# Search over pressure for the target band gap of Na4TeO5 (P-1)

The aim here is to find the pressure at which Na4TeO5 (P-1) has a band gap of 2.53 eV, to within 0.04 eV. The runs were done with PBE in GPAW. Bear in mind that we can only look at 0, 4, 8, 12 and 16 GPa, since those are the settings for which runs can be done here.

A first calculation at 0 GPa yields 1.97 eV. The first run sat at one end of the available settings and its value came out too low. That leaves only the settings on one side, so the next run uses 4 GPa, which gives 2.19 eV. A straight line through the last two runs reaches the target at about 10.2 GPa. The nearest available setting is 12 GPa, which gives 2.53 eV. This is within the tolerance of the target, so the search stops here after three runs.

The runs described in this entry are summarised below, in the order in which they were run.

```json
[
  {"pressure (GPa)": 0, "band gap (eV)": 1.97},
  {"pressure (GPa)": 4, "band gap (eV)": 2.19},
  {"pressure (GPa)": 12, "band gap (eV)": 2.53}
]
```